We search for the pressure that brings the linear thermal expansion coefficient at 300 K of Be (hcp) to 10.0 ×10⁻⁶/K, allowing 0.1 ×10⁻⁶/K, using PBEsol in VASP. Calculations can be done at 0, 1.5, 3, 4.5 and 6 GPa only, which sets the resolution of the answer.

A first run at 6 GPa yields 8.3 ×10⁻⁶/K.

Run one was made at the edge of the available settings. Its value was too low, which leaves settings on one side only. Setting 3 GPa comes next and gives 9.1 ×10⁻⁶/K.

The straight line through the last two results meets the target at roughly -0.4 GPa. Running at the nearest setting, 0 GPa, gives 10.0 ×10⁻⁶/K.

That meets the target of 10.0 ×10⁻⁶/K within the tolerance. The search ends after three runs.

Table of runs to date, in the order performed:

| pressure (GPa) | linear thermal expansion at 300 K (×10⁻⁶/K) |
|---|---|
| 6 | 8.3 |
| 3 | 9.1 |
| 0 | 10.0 |